Screening of crystals of space group P6_3mc for a given mean nearest-neighbour distance

Task: find which of 10 crystals of space group P6_3mc has a mean nearest-neighbour distance of 2.17 Å, within 0.04 Å. The mean nearest-neighbour distance is calculated for one candidate at a time with PET-MAD-S 1.6 in UPET 0.3.1.

The mean atomic mass is already known for all candidates and is listed as follows.

```
candidate  mean atomic mass (u)
TiGeO4                       31
AuCSN                        64
Ti2MoSiC2                    41
ScAuGe                      105
Ti2TaSiC2                    55
NbC                          52
NbMoCN                       54
HfNbP2                       83
SrIn2SbP                     94
KSnAs                        78
```

Among crystals of space group P6_3mc, a higher mean atomic mass has mostly gone with a larger mean nearest-neighbour distance in earlier results, and the search uses this to choose the next candidate.

First candidate: KSnAs. Calculated mean nearest-neighbour distance: 2.92 Å.

This is too high, so a crystal with a lower mean atomic mass is next: Ti2MoSiC2, with 41 u. It gives 2.20 Å.

That matches the target of 2.17 Å, so this crystal is the one sought. The search is complete after two runs.